Minimum direct gap of RbCl (CsCl type) versus biaxial strain in the (110) plane: search for a target value

Runs with PBEsol+SOC in Elk determine at which biaxial strain in the (110) plane the minimum direct gap of RbCl (CsCl type) comes to 5.005 eV, within 0.005 eV. Before the calculations, each structure was relaxed with PBEsol. Only the settings -1, -0.5, 0, +0.5 and +1 % are accessible to the calculations.

At +0.5 %, the first run yields 4.947 eV. The value is too low. With a single run the direction is unclear, so a second run is made at -0.5 %. It gives 5.002 eV. This lies within the tolerance, and the search is complete.